This search looks for the pressure at which the density of MgSc2GeO6 (P2_1/c) comes to 4.72 g/cm³, within 0.02 g/cm³, using PBEsol in the unnamed plane-wave code. The available runs cover 0, 5, 10 and 15 GPa and no other settings.

The search begins at 10 GPa, with a result of 4.97 g/cm³.

Because pressure raises the density, a result that is too high points to 0 GPa as the next setting. That run gives 4.72 g/cm³. That is within the tolerance, which ends the search after two runs.